The pressure is sought at which Mo4Te4Se3S (Cm) has a volume per atom of 20.555 Å³, to within 0.100 Å³. The volume per atom is calculated with rev-vdW-DF2 using VASP 6.6.1. Calculations are available only at the following settings: 0, 2, 4, 6 and 8 GPa.

Run 1 is made at 0 GPa and gives 22.674 Å³. It is known that pressure lowers the volume per atom. As the value was too high, the search moved to 2 GPa, and the result was 21.706 Å³. From a straight line through the two latest runs, the target lies at about 4.4 GPa. The nearest setting available is 4 GPa. It gives 21.035 Å³. A linear estimate based on the last two runs points to about 5.4 GPa, and the nearest available setting, 6 GPa, yields 20.501 Å³. The deviation from the target is within the tolerance. The search therefore ends.